For TiPbN2 (P4/nmm), the minimum direct gap should come to 0.95 eV, within 0.01 eV, and the task is to find the biaxial strain in the (100) plane that does this. Calculations are made with r2SCAN in VASP 6.6.1. Runs are possible only at the following settings: -3.6, -2.4, -1.2 and 0 %.

The first run, at 0 %, gives 0.88 eV.

Only one direction is open now. The first run used the setting at the edge of the range and fell short, so the next run uses -1.2 %. Its result is 0.90 eV.

The straight line through the two latest points crosses the target at roughly -4.2 %. At -3.6 %, the nearest setting, the value is 0.98 eV.

A linear estimate from the last two points puts the target near -2.7 %. I run at -2.4 %, the closest setting, and get 0.95 eV.

That is close enough to the target of 0.95 eV, and the search stops after four runs.